Which strain along [100] under uniaxial stress gives La3NbO7 (Cmcm) a mean nearest-neighbour distance of 2.1328 Å, within 0.0004 Å? Runs with LDA in VASP settle this. The runs are restricted to -2.4, -1.2, 0, +1.2 and +2.4 %, and no other settings are available.

Run 1 at 0 %: 2.1349 Å. So far the result is too high, and stretching a crystal usually moves its atoms apart. This points to -1.2 %, where we obtain 2.1330 Å. The result agrees with the target of 2.1328 Å within the tolerance, so no further runs are needed.